At which biaxial strain in the (0001) plane does the mean nearest-neighbour distance of WMoSe4 (P-6m2) come to 2.5157 Å, within 0.0007 Å? I tried to answer this with PET-OMAD-S+D3(BJ) calculations in UPET. Only the following settings could be computed: 0, +0.75, +1.5 and +2.25 %.

I started at 0 % and got 2.5059 Å. So far the value was too low. It is well established that stretching a crystal usually moves its atoms apart, so the next setting to try was +1.5 %, and it gave 2.5156 Å. This is within the tolerance, so the search is over.